# Searching crystals of space group I-42m for a wanted elastic constant C11

Our question: which of 10 crystals of space group I-42m has an elastic constant C11 of 136.3 GPa, within 3.0 GPa? We calculate the elastic constant C11 for one candidate at a time, with SevenNet-0 in SevenNet 0.13.0.

Earlier calculations give the volume per atom of each candidate. They are listed below.

| candidate | volume per atom (Å³) |
|---|---|
| HfZnCu2S4 | 20.2 |
| CaAg2SiO4 | 13.8 |
| Au2HgSiTe4 | 32.0 |
| TiZnCu2Se4 | 22.7 |
| ZrZnCu2Se4 | 23.9 |
| Zn2InAgSe4 | 26.3 |
| Li2CdSnS4 | 23.3 |
| ZnAg2GeS4 | 22.1 |
| ZrHf2TiSe8 | 23.3 |
| Na2CaSiO4 | 13.0 |

Among crystals of space group I-42m, a larger volume per atom mostly goes with a lower elastic constant C11. This guides our choice. Our first calculation is for Zn2InAgSe4. It gives 60.0 GPa. To bring the value up, the next candidate has a smaller volume per atom: Na2CaSiO4 (13.0 Å³). The result is 138.2 GPa. That is our crystal. In total we made two runs.